Here is our question. At which pressure does the density of SrHfO3 (cubic perovskite) reach 7.647 g/cm³, within 0.020 g/cm³? We answer it with PBEsol calculations in GPAW 26.7.0. Keep in mind that only a few settings are available. They are 0, 2, 4 and 8 GPa.

Our starting point is 0 GPa. There the calculation gives 7.487 g/cm³. The current value is too low. Here the physics helps, since pressure raises the density. The next setting is therefore 4 GPa. It gives 7.653 g/cm³.

We have hit the target within the tolerance. The search is over. Interpolating between our results gives a more precise estimate. The value 7.647 g/cm³ would be reached at roughly 3.86 GPa.